The elastic constant C11 of crystals that contain silicon and a search for a set value

Which of 11 crystals that contain silicon has an elastic constant C11 of 130.9 GPa, within 10.0 GPa? The elastic constant C11 is calculated with PET-OMat-S in UPET, one candidate at a time.

Previous calculations supply the volume per atom for all candidates. They are collected in the following table.

```
candidate	structure	volume per atom (Å³)
SrAlCdSi2	P3m1	24.457
NiPdSiGe	Pmm2	13.869
SiO2	P4_2/mnm	8.050
Si5SnC6	P31m	11.330
Si3Pb2C5	P3m1	13.581
Mg4SiSn3P8	P3m1	24.673
Cr6AlSiC4	P-6m2	10.095
Nb2CoNi2Si4	P3m1	14.715
TaSiC2	P-4m2	12.395
Ag6MoSiO8	R3	15.896
Li18Si3Sn5	P3m1	17.487
```

The choice of candidate rests on a trend from earlier results for crystals that contain silicon. Those with a larger volume per atom mostly show a lower elastic constant C11. We start with Ag6MoSiO8 and obtain 54.6 GPa. The result is too low. With a smaller volume per atom of 12.395 Å³, TaSiC2 is next and gives 310.9 GPa. From a straight line through the two latest results, the target lies at a volume per atom of roughly 14.854 Å³. We take Nb2CoNi2Si4, with 14.715 Å³, and obtain 213.6 GPa. The search ends without a match. From the results so far and the rule that guided the search, the wanted crystal should have a volume per atom between 14.715 Å³ and 15.896 Å³. None of the untried candidates falls in that range. The closest result is that of Ag6MoSiO8, with 54.6 GPa.